The aim is to find the biaxial strain in the (010) plane at which the density of ScAlO3 (Pnma) reaches 4.24 g/cm³, within 0.01 g/cm³. Calculations with PET-OMat-S in UPET are used to answer this. Only the settings -1.5, -0.75, 0, +0.75 and +1.5 % were available for the runs.

At 0 %, the first calculation gives a value of 4.17 g/cm³.

At this point the result is too low. It is known that stretching a crystal usually lowers its density. This points the search toward -1.5 %, where the value is 4.24 g/cm³. That value is close enough to the target of 4.24 g/cm³, and no further runs are needed.